### Finding the biaxial strain in the (0001) plane that gives TaNbC2 (R-3m) a desired Fermi velocity

At which biaxial strain in the (0001) plane does the Fermi velocity of TaNbC2 (R-3m) come to 7.365 ×10⁵ m/s, within a tolerance of 0.020 ×10⁵ m/s? To answer this, a series of PBEsol calculations was run in ABINIT. Calculations are available only at 0, +1.2, +2.4 and +3.6 %, so the answer can be given only in terms of these settings.

At 0 %, the initial run produces 7.556 ×10⁵ m/s.

With the first run at one end of the range producing a value that was too high, only settings lying on one side were left to examine. Of these, +2.4 % came next, and the result was 7.273 ×10⁵ m/s.

A linear estimate based on the last two runs puts the target near +1.6 %. Since the closest setting available is +1.2 %, the run is made there, with a result of 7.376 ×10⁵ m/s.

Since this agrees with the target of 7.365 ×10⁵ m/s within the tolerance, no further runs are needed.

The table below summarises these runs, each listed in its place in the sequence of the work.

| strain (%) | mean Fermi velocity (×10⁵ m/s) |
|---|---|
| 0 | 7.556 |
| 2.4 | 7.273 |
| 1.2 | 7.376 |